Dependence of the strain normal to the plane of NaLiH2 (P4/mmm) on biaxial strain in the (001) plane

At which biaxial strain in the (001) plane does NaLiH2 (P4/mmm) reach a strain normal to the plane of 0.8 %, within 0.1 %? This is determined by calculations with PBEsol in GPAW. No runs are provided outside the set -2, -1, +1 and +2 %.

A first calculation at -1 % gives 0.4 %. -2 % is chosen next. The value so far is too low, and a crystal that is stretched in a plane usually gets thinner across it. The run with -2 % gives 0.8 %. This is within the tolerance, and the search ends.